Which of these 9 crystals of space group R-3m that contain oxygen has a band gap of 3.59 eV? We accept anything within 0.10 eV and check candidates one by one with PW91 calculations in SIESTA 5.4.2. The crystal structures were relaxed beforehand with PBEsol, and these calculations start from those structures. The table below gives the mean atomic mass of each candidate, which we know in advance.

```
candidate  mean atomic mass (u)
KBiO2                     70.02
CoPdO2                    49.34
KSbO2                     48.21
ZnCd4O5                   59.50
CoPtO2                    71.50
Mg3ZnO4                   25.29
Mg4ZnO5                   24.26
Ca4ZnO5                   30.57
MgNiO2                    28.75
```

We can use a trend from earlier results: among crystals of space group R-3m that contain oxygen, when the mean atomic mass goes up, the band gap mostly goes down. So when the band gap should be smaller, we pick a candidate whose mean atomic mass is higher.

We begin with KSbO2. The calculation gives 0.16 eV. With the value below the target, Mg4ZnO5 is tried next for its lower mean atomic mass of 24.26 u. The result is 3.54 eV. That settles it: this is the crystal we were looking for, found after two runs.